This section identifies which of 10 crystals that contain lanthanum has a formation energy of -2.49 eV/atom, within 0.10 eV/atom. We calculated candidates one by one with SevenNet-l3i5 in SevenNet 0.13.0.

Earlier calculations provide the mean nearest-neighbour distance for all candidates. The table lists them.

| candidate | mean nearest-neighbour distance (Å) |
|---|---|
| La6ZnSnC2 (P4/mmm) | 2.82 |
| LaYHf2O7 (Imma) | 2.14 |
| LaInCu2 (Heusler) | 2.98 |
| La4Te3N2 (Pnnm) | 2.69 |
| LaTeO (Cmce) | 2.59 |
| LaYGa2O6 (R32) | 2.06 |
| LaHfNO2 (I2_12_12_1) | 2.19 |
| LiLaNb2O7 (I-4m2) | 2.04 |
| LaAlAu (P6_3/mmc) | 2.88 |
| La2In8Rh (P4/mmm) | 3.09 |

The choice of candidates followed a trend from earlier results for crystals that contain lanthanum. In these, the mean nearest-neighbour distance and the formation energy mostly rise together.

The first candidate is LiLaNb2O7. Its formation energy is -2.74 eV/atom.

To raise the result, we chose LaYHf2O7, whose mean nearest-neighbour distance is larger (2.14 Å). This gives -3.58 eV/atom.

LaYHf2O7 does not follow the rule of thumb, since its result lies further from the target. The mean nearest-neighbour distance is not the only factor. To raise the result, we chose LaTeO, whose mean nearest-neighbour distance is larger (2.59 Å). This gives -2.46 eV/atom.

The target is met by LaTeO, at -2.46 eV/atom.